We now ask at which biaxial strain in the (0001) plane the volume per atom of SrTiO3 (P6_3/mmc) reaches 12.8 Å³, to within 0.1 Å³, and we answer this with calculations using PBEsol in the unnamed code. In answering this, we are restricted to the settings at which a run can be made, namely 0, +1.2, +2.4 and +3.6 %.

We begin at +2.4 %, where the calculation yields 12.6 Å³. So far the result is too low. Physics tells us that stretching a crystal usually gives it more volume, and following that hint we move to +3.6 %, where the value comes out at 12.8 Å³. That falls within the tolerance, so no further runs are needed, and the search is complete after two runs.